**Searching crystals of four elements for a target Young's modulus**

Goal: find among 10 crystals of four elements one with a Young's modulus of 106.5 GPa within 5.0 GPa. Candidates are calculated one after another using PBE in the unnamed code.

The formation energy of each candidate is known from earlier calculations. The table below lists them.

```
candidate,structure,formation energy (eV/atom)
Al2Ga2AsN3,R3m,-0.520
ScAl2GaO6,P2_1/c,-2.637
CdSnPb4Te6,P-3m1,-0.367
LaZnNiSi,Cmmm,-0.583
SrCaSn2O6,P4/mmm,-2.095
YScAl2O6,P-3m1,-3.212
La4InGe4Sn,P4/m,-0.787
Al4SbAs2P,Cm,-0.409
YGaInN3,Cc,-0.579
ZnBeTeSe,P3m1,-0.548
```

Among crystals of four elements, a higher formation energy mostly goes with a lower Young's modulus. This is known from earlier results. The search uses it to pick candidates.

The first candidate is Al4SbAs2P. Its Young's modulus comes out as 95.0 GPa. Too low. So the next pick has a lower formation energy. YGaInN3, with −0.579 eV/atom, gives 127.4 GPa. Too high. So the next pick has a higher formation energy. Al2Ga2AsN3, with −0.520 eV/atom, gives 109.6 GPa. This is the crystal the search was for. The search ends.